Here, PBE calculations in VASP locate the biaxial strain in the (001) plane that gives ZrHf3O8 (P-4m2) a strain normal to the plane of −0.5 % to within 0.1 %. Runs are possible at -2.4, -1.2, +1.2 and +2.4 % only.

At −2.4 %, the first calculation gives 1.2 %. The current value is too high. It is known that a crystal that is stretched in a plane usually gets thinner across it. This points the search to −1.2 %, and the run there gives 0.5 %. A straight line through the two latest results meets the target near +0.5 %. The closest available setting is +1.2 %, which gives −0.5 %. With this result inside the tolerance, the search concludes after three runs.